**The share of Sc replaced by La at which Sc (hcp) reaches a target lattice parameter a**

We want to find the share of Sc replaced by La at which the lattice parameter a of Sc (hcp) reaches 3.705 Å, within 0.020 Å. To answer this, we run calculations with PET-OMat-S in UPET. We can only run the calculations at 0, 12.5, 87.5 and 100 %.

The search starts at 0 %, where the result is 3.329 Å. I start at one end of the range, and the result falls short. This leaves settings on one side only. With 12.5 %, the value becomes 3.370 Å.

The last step goes in the right direction but not far enough, so we move on to 87.5 %. This gives 3.695 Å. This meets the target of 3.705 Å within the tolerance, and the search finishes after three runs.